## Matching a target band gap across crystals that contain lutetium

We search 12 crystals that contain lutetium for one with a band gap of 1.23 eV, within 0.20 eV, and calculate each candidate in turn with PBE0 in VASP. We take the structures from an earlier relaxation with PBEsol.

We start from the mean atomic mass, already known for all candidates:

| candidate | structure | mean atomic mass (u) |
|---|---|---|
| Lu3TaO7 | C222_1 | 74.35 |
| Lu2SeO2 | P-3m1 | 92.18 |
| Lu2GaInO6 | R3 | 63.05 |
| Lu3YNi4Sb4 | P-43m | 111.30 |
| LuPO4 | P6_222 | 44.99 |
| LuScO3 | R3m | 53.58 |
| LuVO4 | I4_1/a | 48.32 |
| LuTaO4 | I-4m2 | 69.99 |
| Lu4PN3 | Pm-3m | 96.61 |
| LuPtSb | half-Heusler | 163.94 |
| LuSc2TaO7 | C222_1 | 50.71 |
| Lu3GaO6 | R3 | 69.06 |

The choice of candidates follows earlier results for crystals that contain lutetium, in which those with a higher mean atomic mass mostly show a smaller band gap. We start with LuSc2TaO7, which gives 5.69 eV. We need a lower result, so we take Lu3YNi4Sb4, with a higher mean atomic mass of 111.30 u. The calculation gives 1.14 eV. This crystal meets the target of 1.23 eV, so the search ends after two runs.